# Finding the pressure at which AsI3 (R-3) reaches a target band gap

At which pressure does the band gap of AsI3 (R-3) reach 3.35 eV, within 0.02 eV? We answer this with PBE0 calculations in PySCF. Before these calculations, all structures had been relaxed with r2SCAN+D3(BJ). The available settings are 0, 0.5, 1 and 1.5 GPa. Runs at any other setting are not possible.

Our first calculation is at 1.5 GPa. It yields 3.19 eV. The first setting lies at the end of the range. Its value is too low. So the search continues on the one side that is left, with 0.5 GPa. This gives 3.36 eV.

This is close enough to 3.35 eV. The search ends after two runs. To hit 3.35 eV exactly, the setting would be about 0.559 GPa, interpolated between the runs.